Searching point defects in crystals that contain gallium for a given change in volume per atom

Among 12 point defects in crystals that contain gallium, which one has a change in volume per atom of 1.2 % to within 0.1 %? I find out by calculating candidates one by one with PBE+D3(BJ), in GPAW.

The distance to the site's neighbours of each candidate is known from earlier calculations and is listed below.

```
candidate    crystal structure                      defect  mean distance to neighbours (Å)
Al2Ga6TeSe7               P3m1                      25% Si                             2.41
Ga3InTe4                  P3m1  Cd-doped, cell of 32 atoms                             2.74
Ga4TeSe2S                 P3m1  In-doped, cell of 32 atoms                             2.71
GaCuSb2Te5                P3m1  Bi-doped, cell of 36 atoms                             3.02
GaIn3Te2Se2               P3m1  Pb-doped, cell of 32 atoms                             2.86
Ga8Se5S3                  P3m1  Si-doped, cell of 48 atoms                             2.39
Ga2Tl2TeSe3               P3m1  Hg-doped, cell of 32 atoms                             2.68
Ga3InTe2Se2               P3m1  Ge-doped, cell of 32 atoms                             2.59
Ga4SeS3                   P3m1  Cd-doped, cell of 32 atoms                             2.51
Ga3InS4                   P3m1  Cl-doped, cell of 32 atoms                             2.74
GaInS2                     R3m  Pb-doped, cell of 28 atoms                             3.00
Ga3InSe3S                 P3m1  Zn-doped, cell of 32 atoms                             2.48
```

The choice is guided by a trend seen earlier for point defects in crystals that contain gallium. Where the distance to the site's neighbours is larger, the change in volume per atom is mostly larger as well.

For Cl-doped Ga3InS4, the first candidate, the result is 0.4 %. To bring the value up I take Pb-doped GaIn3Te2Se2, whose distance to the site's neighbours of 2.86 Å is larger. It yields 1.2 %. This crystal fits 1.2 %, and it ends the search after two runs.